Calculations with PBEsol in SIESTA were run on 9 films that contain scandium, one at a time, to find one whose ionisation energy reached 6.5 eV within 0.1 eV. Geometry: relaxed with r2SCAN prior to the calculations recorded here.

Values of band gap from earlier calculations, one per candidate:

\begin{tabular}{lrrr}
\hline
candidate & crystal structure & film & band gap (eV) \\
\hline
YSc4N5(100) & C2/m & 13.9 Å & 0.27 \\
ScGaN2(11-20) & P3m1 & 8.4 Å & 1.86 \\
ScAl2GaO6(10-10) & P-3m1 & 5.4 Å & 2.29 \\
ScInN2(11-20) & P3m1 & 3.6 Å & 1.73 \\
YSc2AlInN5(010) & Imm2 & 9.2 Å & 0.85 \\
Sc2AlN3(001) & I4/mmm & 6.5 Å & 0.65 \\
Sc2O3(100) & C2/m & 16.9 Å & 3.72 \\
Sc2AlIn3N6(010) & C2/m & 14.4 Å & 0.44 \\
Sc2GeTe4(100) & I-4m2 & 5.8 Å & 0.75 \\
\hline
\end{tabular}

The next candidate was chosen using earlier results for films that contain scandium, in which a larger band gap mostly came with a higher ionisation energy.

A first calculation on Sc2GeTe4(100) gave an ionisation energy of 4.9 eV. Below target, so the search went to ScAl2GaO6(10-10), whose band gap of 2.29 eV is larger. Result: 6.4 eV. The value fell within the tolerance, so the search ended with this crystal.